Finding the biaxial strain in the (001) plane at which BaSrZrHfO6 (F-43m) reaches a target volume per atom

The volume per atom of BaSrZrHfO6 (F-43m) should come to 15.064 Å³, within 0.040 Å³. Calculations in SevenNet with SevenNet-l3i5 show at which biaxial strain in the (001) plane this happens. Runs are possible only at -2, -1, 0, +1 and +2 %.

A run at 0 % opens the search with 14.812 Å³. The current result is too low. It is known that stretching a crystal usually gives it more volume. This points to +2 %, which gives 15.267 Å³. The last two runs, joined by a straight line, point to about +1.1 %. The next run, at +1 %, the nearest available setting, gives 15.037 Å³. The value falls within the tolerance. No further run is needed.